At which biaxial strain in the (0001) plane does the density of Ga3AsN2 (P3m1) reach 5.85 g/cm³, within 0.01 g/cm³? Calculations with PBEsol in Quantum ESPRESSO 7.5 answer this. The calculations can be done at -1, -0.5, 0, +0.5 and +1 % only.

A first run at −0.5 % gives 5.93 g/cm³.

A value that is too high calls for a change of setting. Since stretching a crystal usually lowers its density, the change went toward +0.5 %. This gave 5.84 g/cm³.

This is within the tolerance, and the search ends.

Interpolation between the runs puts an exact value of 5.85 g/cm³ near +0.389 %.